### GaAs (zinc blende): dependence of the ionisation energy on thickness of a film with (110) faces

The aim is to find the thickness of a film with (110) faces at which the ionisation energy of GaAs (zinc blende) equals 5.00 eV to within 0.02 eV. Calculations were performed with PBEsol in GPAW. The computed settings are restricted to 4, 8, 12.1 and 16.1 Å.

The initial calculation at 12.1 Å yields 4.94 eV.

As the value is below the target and its dependence on the setting is not yet known, a further run was made at 8 Å, yielding 4.99 eV.

This meets the target: 8 Å, with 4.99 eV, after two runs.